Using UPET with PET-OMat-S, I looked for the biaxial strain in the (110) plane at which the density of Nb2Ru9Mo (P4/mmm) came to 11.45 g/cm³, allowing a deviation of 0.03 g/cm³. The calculations could only be run at -4.5, -3, -1.5 and 0 %.

At −4.5 %, the first result was 11.88 g/cm³.

With the result too high, I used the fact that stretching a crystal usually lowers its density to pick the side of the next step. −1.5 % gave 11.47 g/cm³. That matched the target of 11.45 g/cm³ within the tolerance, so I stopped.